### Which biaxial strain in the (10-10) plane gives Cd4Te3Se (R3m) the wanted volume per atom

This entry searches for the biaxial strain in the (10-10) plane at which Cd4Te3Se (R3m) has a volume per atom of 32.69 Å³, within 0.05 Å³. All runs use bond-order in LAMMPS 22 Jul 2025. Runs are available only at 0, +1, +2 and +3 %.

The first run is at 0 %. It gives 32.31 Å³. The value so far is too low. Since stretching a crystal usually gives it more volume, the next setting is +2 %. It gives 33.04 Å³.

A straight line through the two latest runs meets the target at about +1.0 %. At +1 %, the nearest setting, the run gives 32.68 Å³. This is within the tolerance. The search ends.